The task is to find, among 11 crystals of three elements, one with an effective electron mass of 0.489 mₑ ± 0.040 mₑ. Candidates are calculated one by one with PBE in Elk.

Earlier calculations give the band gap for each candidate. They are listed below.

| candidate | structure | band gap (eV) |
|---|---|---|
| LaScO3 | P3m1 | 3.481 |
| ScGaN2 | R-3m | 1.469 |
| Al4Sb3As | P-43m | 0.739 |
| MgZnSe2 | P3m1 | 1.548 |
| Zn2TeSe | P3m1 | 0.435 |
| ZrPtGe | half-Heusler | 1.199 |
| BaSrF4 | P4/mmm | 6.465 |
| ZnCdTe2 | P3m1 | 0.622 |
| K2BrCl | P4/mmm | 4.625 |
| SrZrO3 | cubic perovskite | 3.311 |
| Cs2IF | R-3m | 3.586 |

Earlier results on crystals of three elements give a trend. Where the band gap is larger, the effective electron mass is mostly larger. The choice of candidate follows it. The first calculation, for LaScO3, gives 1.050 mₑ. This is above the target. A candidate with a smaller band gap is needed, and Zn2TeSe (0.435 eV) is chosen. It gives 0.080 mₑ. A straight line through the last two results reaches the target at a band gap near 1.719 eV. The closest candidate still left is MgZnSe2 (1.548 eV), which gives 0.131 mₑ. This is below the target. A candidate with a larger band gap is needed, and SrZrO3 (3.311 eV) is chosen. It gives 0.511 mₑ. This crystal is the one sought. No further candidates need checking.